A worked search: the change in volume per atom of point defects in crystals that contain mercury

In this example we had 9 point defects in crystals that contain mercury and wanted to find one with a change in volume per atom of −0.528 %, within 0.070 %. We calculated the change in volume per atom with PBEsol in VASP, one candidate at a time. The following table shows the distance to the site's neighbours for each candidate, taken from earlier calculations.

```
candidate,crystal structure,defect,mean distance to neighbours (Å)
MgHgS2,R3m,"Tl-doped, +1.5% biaxial strain in the (0001) plane, cell of 28 atoms",2.6694
Cd3HgS4,P-43m,"Ga-doped, cell of 32 atoms",2.3241
Cu2HgBr4,I-42m,"Cd-doped, cell of 35 atoms",2.6231
Mg2Hg,Pnma,"Pb-doped, cell of 24 atoms",3.0920
MgCdHgS3,P3m1,"Ga-doped, cell of 24 atoms",2.3185
CdHg2Te3,P3m1,"Sb-doped, cell of 24 atoms",2.7348
Hg2AsI,R3m,25% Se,2.7078
ZnHg4Se5,R3m,8.33% Ga,2.4577
Cd2HgS3,I-4m2,"P-doped, cell of 30 atoms",2.4813
```

Among point defects in crystals that contain mercury, a larger distance to the site's neighbours had mostly gone together with a larger change in volume per atom in earlier results. This pattern helped us decide which candidate to try.

We started with Tl-doped MgHgS2. Its change in volume per atom was 0.976 %. This was too high, so next we chose a crystal with a smaller distance to the site's neighbours: Ga-doped Cd3HgS4, whose distance to the site's neighbours is 2.3241 Å. It gave −0.540 %. This crystal met the target of −0.528 % within the tolerance, so we stopped.